Among 8 crystals of space group P4/mmm that contain gallium, one with a density of states near the Fermi level of 1.16 states/eV per atom (tolerance 0.01 states/eV per atom) is sought. Candidates are calculated one after the other with LDA in SIESTA. The geometries were taken from an earlier relaxation with r2SCAN.

The following table lists the candidates together with their known mean atomic mass.

```
candidate	mean atomic mass (u)
GaPt6Bi	181.15
TiGa3	64.26
TaNbGa6	86.52
Mn5Al4Ga	45.23
GaPt6Pb	180.93
GaPt6As	164.39
GaPt6Sb	170.25
Al4GaCo5	47.23
```

In earlier results for crystals of space group P4/mmm that contain gallium, crystals with a higher mean atomic mass were mostly found to have a lower density of states near the Fermi level. This is taken into account when selecting the next candidate. We start with TaNbGa6, which gives 0.16 states/eV per atom. Since the value is too low, the next candidate is Al4GaCo5, with a lower mean atomic mass of 47.23 u. Its result is 0.52 states/eV per atom. This is too low, so a crystal with a lower mean atomic mass is next: Mn5Al4Ga, whose mean atomic mass is 45.23 u. It gives 1.16 states/eV per atom. This crystal therefore meets the requirement, which completes the search.